### Finding a crystal with the wanted minimum direct gap among crystals of space group R3

Our target is a minimum direct gap of 5.20 eV, within 0.10 eV, among 10 crystals of space group R3. The minimum direct gap is calculated one crystal at a time with G0W0@PBE in VASP 6.6.1. For the structures, we relied on a prior relaxation with PBE.

For each candidate we already know the mean atomic mass, shown in the table below.

```json
[
  {"candidate": "LiTi2SbS6", "mean atomic mass (u)": 41.7},
  {"candidate": "Sc2AlBiO6", "mean atomic mass (u)": 42.2},
  {"candidate": "Li3SI", "mean atomic mass (u)": 36.0},
  {"candidate": "ScGa2InO6", "mean atomic mass (u)": 39.5},
  {"candidate": "LaGa2BiO6", "mean atomic mass (u)": 58.3},
  {"candidate": "Sc3GaIn2N6", "mean atomic mass (u)": 43.2},
  {"candidate": "K3SI", "mean atomic mass (u)": 55.3},
  {"candidate": "MgZnSn2O6", "mean atomic mass (u)": 42.3},
  {"candidate": "LaAl3O6", "mean atomic mass (u)": 31.6},
  {"candidate": "Ca2ZrHfS6", "mean atomic mass (u)": 54.2}
]
```

We can use a trend from earlier results. For crystals of space group R3, the minimum direct gap is mostly smaller where the mean atomic mass is higher.

First up is Sc3GaIn2N6, with a minimum direct gap of 2.24 eV. The value is too low. Going to a lower mean atomic mass, the next candidate is LaAl3O6 at 31.6 u, giving 6.59 eV. By a linear estimate, the target should sit at a mean atomic mass near 35.3 u. So we try Li3SI, whose mean atomic mass of 36.0 u is closest, and obtain 5.07 eV. Let's close this search. Our rule and the runs so far tell us the right crystal should sit between 31.6 u and 36.0 u in mean atomic mass. There is no remaining candidate in that interval. Of everything we computed, Li3SI came closest, with 5.07 eV.